The question addressed by these PBE calculations in VASP 6.6.1 is at which strain along [111] under uniaxial stress the volume per atom of MgO (rock salt) equals 9.67 Å³, within a tolerance of 0.02 Å³. Only the settings -3, -1.5, 0, +1.5 and +3 % were available for the runs.

The search begins at 0 %, with a result of 9.57 Å³. At this point the result is too low. It is known that stretching a crystal usually gives it more volume. This points the search toward +3 %, where the value is 9.79 Å³.

A straight line through the last two runs reaches the target at about +1.4 %. The nearest available setting is +1.5 %, which gives 9.68 Å³. The result lies within the tolerance, and the search is complete after three runs.

The runs discussed above are summarized below, listed in the sequence in which they were made.

```
strain (%)	volume per atom (Å³)
0	9.57
3	9.79
1.5	9.68
```